Finding the biaxial strain in the (0001) plane that gives AlGaSbAs (R3m) a wanted mean nearest-neighbour distance

This section searches for the biaxial strain in the (0001) plane that brings the mean nearest-neighbour distance of AlGaSbAs (R3m) to 2.515 Å, within 0.001 Å. All runs use PBE+D4 in CP2K. We can only run the calculations at 0, +0.8, +1.6 and +2.4 %.

The first run, at +0.8 %, gives 2.522 Å. The current value is too high, and stretching a crystal usually moves its atoms apart. The next setting is therefore 0 %. It returns 2.515 Å. This lies within the tolerance of the target, so the search ends after two runs.